**Shear strain between [0001] and [1-100] and the effective hole mass of ScZnInO4 (R3m)**

The task is to locate the shear strain between [0001] and [1-100] for which the effective hole mass of ScZnInO4 (R3m) equals 1.268 mₑ, with a tolerance of 0.050 mₑ. All runs use PBE in VASP. Because the runs were restricted to 0, +1.5, +3 and +4.5 %, intermediate settings are not considered here.

At +1.5 %, the initial calculation yields 2.004 mₑ. This is above the target, and a single run does not show in which direction to move, so a second run is made at +4.5 %. It gives 1.086 mₑ.

The target lies between the results at +1.5 % and +4.5 %, so the next run is made at +3 %, between the two. It gives 1.302 mₑ. The result is close enough to the target value of 1.268 mₑ, so the search ends after three runs. By interpolation between the runs, the value of exactly 1.268 mₑ corresponds to about +3.24 %.

Listed in the table that follows are all of the runs discussed above, from first to last.

| strain (%) | hole mass (mₑ) |
|---|---|
| 1.5 | 2.004 |
| 4.5 | 1.086 |
| 3 | 1.302 |